Among 15 films that contain oxygen I want to find one with an ionisation energy of 6.04 eV, within 0.10 eV. The ionisation energy is computed with LDA in VASP 6.6.1 for one candidate after another. I start from the mean nearest-neighbour distance of the candidates, which is known from earlier calculations:

<table>
<tr><th>candidate</th><th>crystal structure</th><th>film</th><th>mean nearest-neighbour distance (Å)</th></tr>
<tr><td>SiO2(001)</td><td>P4_32_12</td><td>5.2 Å</td><td>1.57</td></tr>
<tr><td>Mg3Zn2O5(100)</td><td>C2/m</td><td>17.1 Å</td><td>2.02</td></tr>
<tr><td>NaNbO3(11-20)</td><td>R3c</td><td>8.1 Å</td><td>1.93</td></tr>
<tr><td>MgTi2O5(001)</td><td>Cmcm</td><td>14.8 Å</td><td>1.85</td></tr>
<tr><td>ZrHfO4(010)</td><td>Pmmn</td><td>7.1 Å</td><td>2.00</td></tr>
<tr><td>LaYSc2O6(010)</td><td>Cm</td><td>3.4 Å</td><td>2.01</td></tr>
<tr><td>SnSiO4(010)</td><td>Cmmm</td><td>9.6 Å</td><td>1.84</td></tr>
<tr><td>LuScO3(11-20)</td><td>P3m1</td><td>5.1 Å</td><td>2.00</td></tr>
<tr><td>Al2GaInO6(10-10)</td><td>P-3m1</td><td>8.2 Å</td><td>1.87</td></tr>
<tr><td>MgZnO2(110)</td><td>P4/mmm</td><td>10.5 Å</td><td>2.09</td></tr>
<tr><td>Zr2Hf3O10(100)</td><td>–</td><td>9 Å, Zr at the surface</td><td>2.04</td></tr>
<tr><td>Si6PN5O3(110)</td><td>–</td><td>14 Å, P at the surface</td><td>1.69</td></tr>
<tr><td>CdSnO3(0001)</td><td>–</td><td>15 Å, Cd at the surface</td><td>2.07</td></tr>
<tr><td>Ge3S2O4(101)</td><td>–</td><td>7 Å, S at the surface</td><td>1.94</td></tr>
<tr><td>Si6AsN5O3(110)</td><td>–</td><td>14 Å, As at the surface</td><td>1.70</td></tr>
</table>

Among films that contain oxygen, a larger mean nearest-neighbour distance has mostly gone with a lower ionisation energy in earlier results, so I let that steer the search.

1. Starting with Mg3Zn2O5(100), I get 4.31 eV.
2. The result is too low. The next candidate should have a smaller mean nearest-neighbour distance, so I take Si6AsN5O3(110), with 1.70 Å, and obtain 5.68 eV.
3. Drawing a straight line through the two latest points, I expect the target at a mean nearest-neighbour distance of about 1.62 Å. I take SiO2(001), at 1.57 Å, the nearest one left, and obtain 7.87 eV.
4. From a linear estimate based on the last two results, the target should lie near a mean nearest-neighbour distance of 1.68 Å. The closest remaining candidate is Si6PN5O3(110) (1.69 Å). It gives 5.98 eV.

That is within the tolerance, so this is the crystal I was looking for.